Calculations with revPBE+D3(BJ) in Quantum ESPRESSO are carried out at several settings of pressure in order to determine where the volume per atom of Mg2CdAg (Heusler) reaches 17.216 Å³, within 0.080 Å³. Calculations are available only at the following settings: 0, 2, 4 and 8 GPa.

Starting at 0 GPa, the value obtained is 18.180 Å³. The present value is too high. As pressure lowers the volume per atom, the appropriate next setting is 4 GPa. The calculation at this setting gives 17.251 Å³. The result matches the target within the tolerance, and the workflow stops after two runs.